For Ta2W2Te3Se5 (P3m1), the biaxial strain in the (0001) plane giving a volume per atom of 21.33 Å³, within 0.03 Å³, is located through PBE+D3(BJ) calculations in VASP 6.6.1. The available settings are limited to -2.25, -1.5, -0.75 and 0 %. No other values can be run.

At 0 %, the result is 22.03 Å³. The value is too high. Since stretching a crystal usually gives it more volume, the next run uses -0.75 %, which gives 21.81 Å³.

A straight line through the last two runs reaches the target near -2.39 %. The nearest available setting, -2.25 %, gives 21.34 Å³. The target is met within the tolerance, which ends the search.